Biaxial strain in the (001) plane as a handle on the volume per atom of Na3VO4 (I-42m)

For Na3VO4 (I-42m), we want the biaxial strain in the (001) plane that gives a volume per atom of 14.87 Å³ within 0.01 Å³. Calculations with PBEsol in the unnamed code settle this. Keep in mind that runs can be done only at 0, +0.8, +1.6 and +2.4 %.

Our first run is at 0 %. It yields 14.80 Å³. The current result is too low. We know that stretching a crystal usually gives it more volume, so we move to +1.6 %, and the value there is 14.94 Å³. A straight line through the last two runs reaches the target at about +0.80 %. The nearest available setting is +0.8 %, which gives 14.87 Å³. The result lies within the tolerance, and the search is done after three runs.